## Selecting a crystal from crystals of space group P3m1 by its estimated Vickers hardness

We search 12 crystals of space group P3m1 for a crystal with an estimated Vickers hardness of 5.2 GPa, accepting deviations up to 0.2 GPa. Each candidate is calculated separately with PBEsol in VASP.

Values of the bulk modulus from earlier calculations are available for all candidates and are listed below.

```
candidate,bulk modulus (GPa)
Ga4SbAs3,63.33
Si5Ge,89.74
Ga2BP3,100.29
Al2GaInSb4,48.94
GaAlP2,85.79
Si3Ge,87.54
Ga2BAs3,82.29
Al2GaIn3P6,74.99
Al4AsP3,82.96
Ga2BSb3,62.21
Ga2SbAs,58.11
Ga2InP3,76.46
```

In earlier results for crystals of space group P3m1, those with a higher bulk modulus have mostly shown a higher estimated Vickers hardness too, and the selection of candidates relies on this. We begin with Ga2InP3, and the calculation gives 6.6 GPa. The result is above the target, so we continue with Ga4SbAs3, a candidate with a lower bulk modulus (63.33 GPa), and obtain 5.6 GPa. The straight line through the last two results hits the target near 58.08 GPa in bulk modulus. Of the crystals left, Ga2SbAs is nearest, with 58.11 GPa. It comes out at 5.1 GPa. That agrees with the target of 5.2 GPa closely enough, so this is the crystal in question, and the search stops.